**Finding the strain along [0001] under uniaxial stress that gives ZnTe (wurtzite) a target mean nearest-neighbour distance**

For ZnTe (wurtzite), we search for the strain along [0001] under uniaxial stress that gives a mean nearest-neighbour distance of 2.6153 Å within 0.0020 Å, using PET-OMat-S+D3(BJ) in UPET. Runs exist only at the following settings: -3, -2, -1 and 0 %.

At -3 %, the first calculation yields 2.6055 Å. The value so far is too low. Since stretching a crystal usually moves its atoms apart, the search moves to -1 %, which gives 2.6263 Å. Drawing a straight line through the last two results, we expect the target at about -2.1 %. The run at -2 %, the nearest option, yields 2.6154 Å. The result is close enough to the target, and no further run is needed.